Among 10 crystals of three elements, we look for one with a minimum direct gap of 0.9 eV, within 0.1 eV. Each candidate is calculated in turn, using rVV10 in Quantum ESPRESSO 7.5.

The table below gives the known mean atomic mass of each candidate.

```
candidate         mean atomic mass (u)
GeBi2Se4 (R3m)                     115
Ge2SeS (Pmc2_1)                     64
SiGeP2 (P3m1)                       41
GeSn3O4 (P4mm)                      62
ZnWO4 (I4_1/a)                      52
CdSn3O4 (P4mm)                      67
Hf3TiS8 (P-3m1)                     70
SrCaTe2 (P4/mmm)                    96
Y2Ge2Te5 (P-3m1)                   107
AlGa2N3 (P3m1)                      35
```

The choice is guided by what earlier results show for crystals of three elements, namely that a higher mean atomic mass mostly comes with a smaller minimum direct gap.

The search begins with AlGa2N3, which gives 2.0 eV. Too high. The next candidate, SrCaTe2, has a higher mean atomic mass (96 u) and gives 1.5 eV. To bring the value down, we pick GeBi2Se4, whose mean atomic mass of 115 u is higher. This yields 0.3 eV. From a straight line through the last two results, the target should lie at a mean atomic mass of about 106 u. Among the remaining crystals, Y2Ge2Te5 is closest with 107 u. Its result is 0.9 eV. The search is therefore over: this crystal meets the requirement.